Target: volume per atom of ScGaIn2O6 (P-6m2) equal to 12.49 Å³ within 0.03 Å³, varying pressure. Method PET-OMat-S, code UPET 0.3.1. There are no runs outside 0, 2, 4, 6 and 8 GPa, so intermediate settings cannot be checked.

The initial calculation at 4 GPa gives 12.33 Å³.

The last value is too low, and pressure lowers the volume per atom. The next setting is therefore 0 GPa, with a result of 12.63 Å³.

A straight line through the last two runs hits the target at about 1.9 GPa. The nearest available setting is 2 GPa, which gives 12.47 Å³.

That is within the tolerance of the target, so the search stops here after three runs.

For reference, here are the runs in the sequence they were done.

| pressure (GPa) | volume per atom (Å³) |
|---|---|
| 4 | 12.33 |
| 0 | 12.63 |
| 2 | 12.47 |